### Screening crystals of space group I4/mmm by band gap

Which of these 9 crystals of space group I4/mmm has a band gap of 4.092 eV, to within 0.200 eV? We find out by calculating candidates one after another with rMGGAC in VASP 6.6.1. We did not relax the structures in this step. That had already been done with r2SCAN. The table gives the mean atomic mass of each candidate, which is known in advance.

```
candidate  mean atomic mass (u)
Ba2SnO4                    65.3
Ba2SiO4                    52.4
Ba2HfO4                    73.9
Ba2ZrO4                    61.4
Ba2GeO4                    58.8
CaO2                       24.0
Ba2PbO4                    78.0
LiAu8                     175.9
LiPt8                     174.2
```

The choice is guided by earlier results for crystals of space group I4/mmm, where a higher mean atomic mass usually came with a smaller band gap.

1. First up is LiAu8, with a band gap of 0.000 eV.
2. Too low. Next is Ba2SiO4, whose mean atomic mass is lower at 52.4 u, and it gives 3.539 eV.
3. A straight line through the last two results puts the target at a mean atomic mass of about 33.1 u. Of the crystals left, CaO2 comes nearest, at 24.0 u, and it gives 3.897 eV.

The search is done, since this crystal is the match. Total: three runs.